Which of 12 crystals of two elements has an effective hole mass of 0.57 mₑ, within 0.05 mₑ? The effective hole mass is calculated for one candidate at a time, with PBE+D3(BJ) in the unnamed code.

The following table gives the band gap of each candidate. All values come from earlier calculations.

```
candidate         band gap (eV)
WSe3 (P4/ncc)               0.3
CdCl2 (P-4m2)               3.0
GaS (P6_3/mmc)              1.6
HfS2 (CdI2 type)            0.8
AuBr (P4_2/ncm)             1.5
GaSe (P6_3mc)               0.8
MoSe2 (P6_3/mmc)            0.7
GeS2 (Ibam)                 1.7
RbO (Immm)                  1.9
In2Se3 (Pnma)               0.8
MgCl2 (R-3m)                5.6
As2S3 (C2/m)                0.9
```

Known trend for crystals of two elements: band gap and effective hole mass mostly rise together. The choice of candidates follows this. The first candidate is MgCl2. Its effective hole mass comes out as 1.28 mₑ. The value is too high, so the search moves to a smaller band gap. CdCl2 has 3.0 eV, and its result is 1.10 mₑ. Too high. So the next pick has a smaller band gap. RbO, with 1.9 eV, gives 2.70 mₑ. RbO went the wrong way. So the band gap alone does not decide the result. The search continues. A value that is too high calls for a smaller band gap, so WSe3, whose band gap is 0.3 eV, is calculated next, giving 0.58 mₑ. This is the crystal the search was for. The search ends.